HfTi7Si8 (Cm): strain along [010] under uniaxial stress required for a target volume per atom

We seek the strain along [010] under uniaxial stress at which the volume per atom of HfTi7Si8 (Cm) reaches 14.992 Å³ within 0.010 Å³, using calculations with r2SCAN in VASP 6.6.1. Calculations are available only at -2.4, -1.6, -0.8 and 0 %.

A first run at -2.4 % gives 14.915 Å³.

The current value is too low, and stretching a crystal usually gives it more volume. Accordingly, -1.6 % is tried next and yields 14.960 Å³.

From a straight line through the last two results, the target lies at about -1.03 %. We run at -0.8 %, the nearest setting available, and obtain 15.009 Å³.

The target of 14.992 Å³ falls between the results for -1.6 % and -0.8 %, two adjacent settings, and no available setting reaches it within tolerance. The closest run is -0.8 %, giving 15.009 Å³. Straight-line interpolation puts the target at roughly -1.08 %.